Which of 10 crystals of space group I-42m has a degree of spin polarisation near the Fermi level of 22 %, within 4 %? The degree of spin polarisation near the Fermi level is calculated for one candidate at a time, with r2SCAN in VASP.

The mean nearest-neighbour distance of every candidate is known from earlier calculations. Here they are.

| candidate | mean nearest-neighbour distance (Å) |
|---|---|
| CoCu2GeSe4 | 2.39 |
| CoCu2SnSe4 | 2.43 |
| RbV2BiO6 | 2.07 |
| MnCu2SnTe4 | 2.63 |
| MnCu2SnSe4 | 2.45 |
| SrCaRu2O6 | 2.06 |
| KLaRu2O6 | 2.10 |
| RbV2SbO6 | 2.06 |
| CoCu2PbSe4 | 2.43 |
| Cu3BiO4 | 2.04 |

Among crystals of space group I-42m, earlier results link mean nearest-neighbour distance and degree of spin polarisation near the Fermi level. A larger mean nearest-neighbour distance mostly means a lower degree of spin polarisation near the Fermi level. We pick candidates on that basis. KLaRu2O6 is calculated first. Its degree of spin polarisation near the Fermi level is 92 %. That is too high. So a crystal with a larger mean nearest-neighbour distance is next: MnCu2SnSe4, with 2.45 Å. It gives 19 %. The result meets 22 %. This is the crystal we sought, found after two runs.